BeCl2 (Ibam): strain normal to the plane as a function of biaxial strain in the (100) plane

Which biaxial strain in the (100) plane gives BeCl2 (Ibam) a strain normal to the plane of -1.6 %? The tolerance is 0.2 %. Runs with MACE-MPA-0+D3(BJ) in MACE settle this. Runs are available only at the following settings: -2, -1, +1 and +2 %.

At +1 % the result is -0.8 %.

It is known that a crystal that is stretched in a plane usually gets thinner across it. The value reached so far is too high. The next run therefore uses +2 %. Its result is -1.5 %. The result matches the target of -1.6 % within the tolerance. The search stops after two runs.